Search over number of layers for a given band gap of ZrSeS (P3m1)

This part of the data set records a search for the number of layers that brings the band gap of ZrSeS (P3m1) to 0.50 eV, to within 0.01 eV, using calculations with rev-vdW-DF2 in VASP. The geometries come from an earlier relaxation with PBE+D3(BJ) and were kept as they were for the present calculations. The settings available for runs are 1, 2, 3 and 5 layers, and each run uses exactly one of them.

The first run, at 5 layers, gives 0.38 eV. The search began at one end of the settings, where the result turned out too low. Only one direction was left open after that, and the following run, at 3 layers, gave 0.44 eV. The previous step was in the right direction but too small. A run further on, at 1 layer, returns 0.60 eV. With the target enclosed by the runs at 1 layer and 3 layers, the search continues at 2 layers, a setting between them, where the result is 0.49 eV. This meets the target of 0.50 eV within the tolerance, and the search stopped after four runs in total.

The runs described above are summarised in the table that follows, listed in the order in which they were run.

| layers | band gap (eV) |
|---|---|
| 5 | 0.38 |
| 3 | 0.44 |
| 1 | 0.60 |
| 2 | 0.49 |